This section describes a search for the biaxial strain in the (0001) plane that brings the volume per atom of ZnCu (R-3m) to 13.383 Å³, within 0.020 Å³. All runs use PBE in SIESTA. Calculations are available only at the following settings: 0, +0.75, +1.5 and +2.25 %.

Starting at +1.5 %, the value obtained is 13.258 Å³.

With the value too low, the relation that stretching a crystal usually gives it more volume determines the side on which to continue. The run at +2.25 % returns 13.395 Å³.

As this lies within the tolerance, the search terminates here.

By interpolation between the runs, exactly 13.383 Å³ corresponds to a setting of approximately +2.184 %.